Calculations with SevenNet-0, performed in SevenNet, are used to determine the pressure at which YAl2Si2 (P-3m1) attains a density of 3.43 g/cm³, within 0.01 g/cm³. Results may be obtained at 0, 2, 4, 6 and 8 GPa, but not at intermediate or other settings.

The initial run is made at 0 GPa and gives 3.27 g/cm³. At this stage the result was too low. It is known that pressure raises the density. Accordingly, the search moved to 4 GPa, where the calculated value was 3.43 g/cm³. As this is within the tolerance of the target value, no further runs were made. The search required two runs.